### The volume per atom of Ge4TeSeS2 (Pm) as a function of biaxial strain in the (001) plane

This section determines the biaxial strain in the (001) plane at which Ge4TeSeS2 (Pm) attains a volume per atom of 24.6 Å³, within 0.1 Å³, using rev-vdW-DF2 calculations carried out in VASP. Calculations are available at 0, +1, +2 and +3 % and at no other settings.

At 0 %, the starting point, the result is 23.6 Å³.

So far the result is too low. It is known that stretching a crystal usually gives it more volume, and this points the search toward +1 %. The value there is 24.0 Å³.

Still short of the target after a step in the correct direction, the search continues at +2 %, which gives 24.3 Å³.

Fitting a straight line to the last two runs gives an estimate of about +3.0 % for the target. With +3 % as the nearest available setting, the result is 24.6 Å³.

With this result inside the tolerance, the search stops here, having taken four runs.

Each of the runs discussed so far appears in the table that follows, arranged in order of execution.

```
strain (%)  volume per atom (Å³)
0                           23.6
1                           24.0
2                           24.3
3                           24.6
```